This section records a search among 11 crystals of space group Pmmm that contain silicon for one with a lattice parameter a of 3.82 Å, within 0.01 Å. Each candidate was calculated in turn with LDA in SIESTA 5.4.2.

The known mean atomic mass of the candidates is as follows.

```
candidate   mean atomic mass (u)
Ag3Pt3Si2                 120.63
HfTi3Si4                   54.30
Ta2SiGe                   115.65
ZrSiGe2O8                  32.71
Co3PdSi8                   42.32
Ti3NbSi4                   43.61
Zr2SiGe                    70.79
ZrTi2PdSi4                 50.71
Ti3VSi4                    38.36
Ti3TaSi4                   54.61
Pd3Pt3Si2                 120.08
```

I relied on a trend seen in earlier results for crystals of space group Pmmm that contain silicon: where the mean atomic mass is higher, the lattice parameter a is mostly larger as well. I started with Ta2SiGe, which gives 3.48 Å. The result lies below the target, so the next candidate was Ag3Pt3Si2, with a higher mean atomic mass of 120.63 u. Its result is 3.87 Å. Since the result is too high, the next candidate has a lower mean atomic mass. I chose Pd3Pt3Si2 (120.08 u), which gives 3.82 Å. So this is the crystal that the search was meant to find, reached after three runs.